We have 9 crystals that contain oxygen and want one with a band gap of 2.144 eV, give or take 0.100 eV. The band gap is obtained from HSE06@PBE calculations in GPAW, for one candidate after another. Structural relaxation was carried out earlier with r2SCAN+D3(BJ) and not repeated for these calculations.

We already have the mean atomic mass for all candidates. These values are listed here.

```json
[
  {"candidate": "CaH2O2 (P-3m1)", "mean atomic mass (u)": 14.82},
  {"candidate": "HgO (P3_221)", "mean atomic mass (u)": 108.29},
  {"candidate": "ZnCdSn2O4 (Imm2)", "mean atomic mass (u)": 59.90},
  {"candidate": "Ag2TeO3 (Pma2)", "mean atomic mass (u)": 65.22},
  {"candidate": "Hg3SO6 (P3_121)", "mean atomic mass (u)": 72.98},
  {"candidate": "Bi2O3 (Fd-3m)", "mean atomic mass (u)": 93.19},
  {"candidate": "TeH2O3 (P1)", "mean atomic mass (u)": 29.60},
  {"candidate": "SbAsO4 (P2_1/m)", "mean atomic mass (u)": 43.45},
  {"candidate": "PbO (P4/nmm)", "mean atomic mass (u)": 111.60}
]
```

We choose with a rule drawn from earlier results for crystals that contain oxygen: a higher mean atomic mass mostly means a smaller band gap. We start with SbAsO4, whose band gap comes out as 4.611 eV. The result lies above the target. We therefore move to Bi2O3, with a higher mean atomic mass of 93.19 u, and obtain 3.888 eV. That is too high, so next we take a crystal with a higher mean atomic mass: PbO, whose mean atomic mass is 111.60 u. It gives 1.954 eV. A straight line through the last two results puts the target at a mean atomic mass of about 109.79 u. Of the candidates left, HgO comes nearest (108.29 u), and it gives 2.154 eV. This is the crystal we were looking for, and the search ends here.